Identifying crystals of space group Pnma with a target formation energy

Which of 14 crystals of space group Pnma has a formation energy of −0.346 eV/atom, within 0.050 eV/atom? To answer this, the formation energy is calculated candidate by candidate at the PET-OMat-S level using UPET 0.3.1. The candidates are listed below together with their mean nearest-neighbour distance, as obtained in earlier calculations.

\begin{tabular}{lr}
\hline
candidate & mean nearest-neighbour distance (Å) \\
\hline
TaIrSi & 2.497 \\
LaSi & 2.830 \\
CuAsS & 2.293 \\
CsSnBr3 & 3.092 \\
BaBr2 & 3.313 \\
MgH2 & 1.997 \\
CoAs & 2.311 \\
CoReP & 2.225 \\
Al3Ni & 2.441 \\
NbIrGe & 2.556 \\
NiReP & 2.257 \\
NiSi & 2.288 \\
IrSi & 2.419 \\
SrH2 & 2.478 \\
\hline
\end{tabular}

Among crystals of space group Pnma, previous calculations show that a larger mean nearest-neighbour distance generally accompanies a lower formation energy. The selection is informed by this correlation.

1. The search starts with Al3Ni, yielding −0.400 eV/atom.
2. Since the result lies below the target, the next candidate should have a smaller mean nearest-neighbour distance. The choice is IrSi (2.419 Å), giving −0.692 eV/atom.
3. IrSi does not follow the expected trend, as its result lies further from the target. Evidently the mean nearest-neighbour distance is not decisive on its own, and further candidates are calculated. Since the result lies below the target, the next candidate should have a smaller mean nearest-neighbour distance. The choice is CoReP (2.225 Å), giving −0.356 eV/atom.

The target is reproduced within the tolerance, and this crystal is accordingly selected.